Goal: find the strain along [0001] under uniaxial stress at which the band gap of ScAl2BiO6 (R3) reaches 3.894 eV, within 0.010 eV. We run mBJ calculations in VASP. The structures come from an earlier relaxation with PBE, a different method from the one used here. The setup allows runs at -1.6, -0.8, 0, +0.8 and +1.6 % and at no other settings.

We begin with 0 %, which yields 3.947 eV.

The result lies above the target. To find out which way to go, we run at -0.8 % and get 3.895 eV.

That lies close enough to 3.894 eV, and the search ends after two runs.